Among 13 crystals of three elements, one with a shear modulus of 93.20 GPa, within 3.00 GPa, was sought. Candidates were calculated one after another with PET-OMat-S, using UPET.

The mean nearest-neighbour distance of each candidate, known from earlier calculations, was as follows.

```
candidate  structure  mean nearest-neighbour distance (Å)
Si5Ge6Sn          Pm                                 2.43
NiPdGe          P3m1                                 2.45
Al2GaSb3        P3m1                                 2.69
Ni2SbBr        P-4m2                                 2.46
ZrHfCo4        F-43m                                 2.57
FeCo3B2         Fmm2                                 2.12
AlIn2As3       I-4m2                                 2.59
MoSn3O8         Immm                                 2.07
Ga6PN5          P31m                                 2.01
YAl3Ag2       P6/mmm                                 2.73
NaNbO3           R3c                                 2.02
Ga8SbP7           Cm                                 2.39
SiGeSn2           Cm                                 2.56
```

Among crystals of three elements, a larger mean nearest-neighbour distance had mostly gone with a lower shear modulus in earlier results. The choice was guided by this.

The calculation for Ni2SbBr, the starting candidate, gave 13.22 GPa.

The result was too low, so a crystal with a smaller mean nearest-neighbour distance was taken next: Ga6PN5, whose mean nearest-neighbour distance is 2.01 Å. It gave 92.34 GPa.

This was the crystal sought, and the search ended after two runs.